# Selecting among crystals that contain cadmium by effective hole mass

The aim is to find, among 12 crystals that contain cadmium, one whose effective hole mass equals 0.26 mₑ within 0.01 mₑ. Candidates are calculated one at a time with LDA, using the unnamed code.

Earlier calculations give the band gap for every candidate, as listed in the following table.

\begin{tabular}{lrr}
\hline
candidate & structure & band gap (eV) \\
\hline
MgZn3Cd2Se6 & P31m & 0.995 \\
Be2Cd2HgTe5 & R3m & 0.496 \\
Zn5CdTe6 & C222 & 0.366 \\
MgCdHgTe3 & Imm2 & 0.577 \\
Cs2CdPbBr6 & Pmm2 & 0.498 \\
MgZnCdTe3 & Imm2 & 1.237 \\
ZnCd3Te2Se2 & Cmm2 & 0.432 \\
Mg3Cd5Te6Se2 & R3m & 0.528 \\
MgCdS2 & P3m1 & 1.871 \\
HfCd2SnO6 & C2/m & 1.981 \\
ZnCd2Te2Se & Imm2 & 0.505 \\
ZnCd3TeSe3 & R3m & 0.462 \\
\hline
\end{tabular}

The choice of candidates follows a trend from earlier results for crystals that contain cadmium: a larger band gap mostly comes with a larger effective hole mass.

The calculation begins with MgCdHgTe3 and yields 0.14 mₑ. This is below the target, so a crystal with a larger band gap is next: MgZn3Cd2Se6, with 0.995 eV. It gives 0.26 mₑ. This crystal meets the target, and no further candidates are examined.